Finding the pressure that brings GaIn3Te2Se2 (F222) to a chosen mean nearest-neighbour distance

We look for the pressure that brings the mean nearest-neighbour distance of GaIn3Te2Se2 (F222) to 2.8646 Å, within 0.0030 Å, using r2SCAN calculations in VASP 6.6.1. Each candidate setting must come from this list: 0, 1.5, 3 and 4.5 GPa.

At 3 GPa, the calculation returns 2.8432 Å. The value so far is too low. Since pressure usually brings the atoms closer together, the next run moves to 0 GPa, which gives 2.8896 Å.

A straight line through the last two runs reaches the target at about 1.6 GPa. The nearest available setting is 1.5 GPa, and it gives 2.8645 Å. That is within the tolerance, so the search stops here.